PBEsol calculations in GPAW 26.7.0 are used to find at which strain along [0001] under uniaxial stress the mean nearest-neighbour distance of CdZnS2 (P3m1) equals 2.3587 Å, within 0.0006 Å. The accessible settings are limited to -3.6, -2.4, -1.2 and 0 %, and no intermediate values can be run.

At 0 %, the first run gives 2.3711 Å.

At this stage the value is too high. Given that stretching a crystal usually moves its atoms apart, -1.2 % is the setting to try next, and it gives 2.3662 Å.

Drawing a straight line through the last two results points to about -3.0 %. At -3.6 %, the nearest setting available, the result is 2.3585 Å.

Here the result falls within the tolerance, which concludes the search.

In order of execution, the runs discussed so far are summarized below.

<table>
<tr><th>strain (%)</th><th>mean nearest-neighbour distance (Å)</th></tr>
<tr><td>0</td><td>2.3711</td></tr>
<tr><td>-1.2</td><td>2.3662</td></tr>
<tr><td>-3.6</td><td>2.3585</td></tr>
</table>